Exercise: screening crystals of space group Ama2 that contain sulfur for a chosen lattice parameter a

Among 8 crystals of space group Ama2 that contain sulfur, which one has a lattice parameter a of 8.283 Å, within 0.020 Å? I find out with PET-OMat-S calculations in UPET, one crystal at a time. Below is the mean atomic mass of all candidates, known before the search.

| candidate | mean atomic mass (u) |
|---|---|
| ZnCu2GeS4 | 49.2 |
| Cu2ZnSnS4 | 54.9 |
| Zn4TeSe2S | 72.4 |
| CdCu2SiS4 | 49.5 |
| In2CdS4 | 67.2 |
| CuAgHgGeS4 | 71.6 |
| TiZnCu2Se2S2 | 57.8 |
| LiGa2CuS4 | 42.3 |

To pick candidates, I rely on what earlier results show for crystals of space group Ama2 that contain sulfur: those with a higher mean atomic mass mostly have a larger lattice parameter a.

I begin the search with In2CdS4 and obtain 8.203 Å. This is too low, so I take a crystal with a higher mean atomic mass next: CuAgHgGeS4, whose mean atomic mass is 71.6 u. It gives 8.291 Å. It matches the target of 8.283 Å within the tolerance, so this is the crystal I was looking for.